# Screening crystals that contain silicon by mean nearest-neighbour distance

Here the search runs over crystals, not settings: 14 crystals that contain silicon, each calculated in turn with GFN1-xTB in tblite 0.8.0, until one has a mean nearest-neighbour distance of 2.3448 Å within 0.0200 Å. We already have the mean atomic mass for all of them, as listed below.

| candidate | structure | mean atomic mass (u) |
|---|---|---|
| Si7Ge2SnC2 | Cm | 40.38 |
| SiC3 | P-6m2 | 16.03 |
| Si5GeSn2 | R3m | 56.31 |
| Si3GeSn2 | Imm2 | 65.72 |
| Si2GeSn | P31m | 61.88 |
| NbSi3Ge2C2 | P3m1 | 43.31 |
| Si2Ge3Sn3 | Pmm2 | 78.77 |
| Si3Ge2PbC2 | Pm | 57.59 |
| Si5GeSnC3 | Cm | 36.78 |
| Si3Ge4Sn | P3m1 | 61.69 |
| SiGe | Ama2 | 50.36 |
| Si2Ge2PbC5 | R3m | 46.87 |
| Si2GeSn3 | I-4m2 | 80.82 |
| CoSi | rock salt | 43.51 |

For crystals that contain silicon, earlier results suggest that the mean nearest-neighbour distance is mostly larger when the mean atomic mass is higher. We let this guide the search.

The first candidate is Si2GeSn3, with a mean nearest-neighbour distance of 2.5806 Å. Too high. We pick a crystal with a lower mean atomic mass, Si2GeSn (61.88 u), and get 2.4593 Å. Draw a straight line through the last two results: it reaches the target at a mean atomic mass of about 44.00 u. Among those left, CoSi with 43.51 u is nearest. Its result is 2.3545 Å. This crystal meets the target within the tolerance, and the search ends after three runs.